The aim is to find the pressure at which Si5SnC6 (P3m1) has a mean nearest-neighbour distance of 1.926 Å, to within 0.001 Å. I use GFN1-xTB in tblite. Available settings: 0, 1.5, 3, 4.5 and 6 GPa. Calculations at other settings are not possible.

My first run is at 0 GPa. It gives 1.934 Å. The value so far is too high. Since pressure usually brings the atoms closer together, I moved to 1.5 GPa, which gives 1.930 Å. The linear estimate from the last two runs is about 3.0 GPa. I run the closest setting, 3 GPa, and get 1.926 Å. This meets the target within the tolerance, which ends the search after three runs.